# Target maximum zone-centre phonon frequency without LO shift in crystals of space group R3m

Which of 9 crystals of space group R3m has a maximum zone-centre phonon frequency without LO shift of 382.8 cm⁻¹ within 10.0 cm⁻¹? Candidates calculated in turn with PBEsol using VASP 6.6.1.

Candidates with their volume per atom, as calculated before:

```json
[
  {"candidate": "CdHgTeS", "volume per atom (Å³)": 29.565},
  {"candidate": "Ge3SnTe4", "volume per atom (Å³)": 27.677},
  {"candidate": "MnInCl3", "volume per atom (Å³)": 24.390},
  {"candidate": "TiWN", "volume per atom (Å³)": 11.925},
  {"candidate": "Ga4In3P7", "volume per atom (Å³)": 22.317},
  {"candidate": "Zn3Be2Se2S3", "volume per atom (Å³)": 18.380},
  {"candidate": "AlInBi2", "volume per atom (Å³)": 34.886},
  {"candidate": "LiAuI2", "volume per atom (Å³)": 31.876},
  {"candidate": "Zn5Te3Se2", "volume per atom (Å³)": 25.704}
]
```

The choice of candidates relies on earlier results for crystals of space group R3m, in which a larger volume per atom has mostly come with a lower maximum zone-centre phonon frequency without LO shift. Start with Zn5Te3Se2: 226.9 cm⁻¹. This is too low, so the next candidate has a smaller volume per atom: Zn3Be2Se2S3, with 18.380 Å³. It gives 557.6 cm⁻¹. A line through the last two points gives volume per atom near 22.251 Å³. Ga4In3P7, at 22.317 Å³, is nearest. Result 375.9 cm⁻¹. That meets the target of 382.8 cm⁻¹, so this crystal is the one looked for. Stopped after three runs.